The question to be answered is at which biaxial strain in the (0001) plane the density of WMoSeS3 (P3m1) reaches 7.026 g/cm³, within 0.020 g/cm³. It is answered by calculations with PBE+D3(BJ) in VASP 6.6.1. The settings at which a calculation may be performed are restricted to -1.6, -0.8, 0, +0.8 and +1.6 %.

A starting value of 6.845 g/cm³ is obtained at +1.6 %. The next setting is fixed by the observation that stretching a crystal usually lowers its density. As the present value is too low, the run is made at 0 %. It gives 7.028 g/cm³. The target of 7.026 g/cm³ is thus met within the tolerance, and the search is complete after two runs.